At which strain along [11-20] under uniaxial stress does the density of Hf3Cu4Ge2 (P-62m) reach 10.926 g/cm³, within 0.009 g/cm³? Calculations with PET-OMat-S in UPET answer this. Results can be obtained at 0, +1.2, +2.4 and +3.6 % only.

The search begins at 0 %, which gives 11.010 g/cm³. So far the value is too high. It is known that stretching a crystal usually lowers its density. This points to +1.2 % as the next setting. The result is 10.955 g/cm³. The direction was right, but the step was too small. The next run is at +3.6 % and gives 10.862 g/cm³. A linear estimate from the last two runs puts the target at about +1.9 %. The closest setting on offer is +2.4 %. It gives 10.909 g/cm³. The target 10.926 g/cm³ is bracketed by two neighbouring settings, +1.2 % and +2.4 %. Both results lie outside the tolerance. So no setting is found. The closest is +2.4 %, which gives 10.909 g/cm³. Linear interpolation suggests about +2.0 %.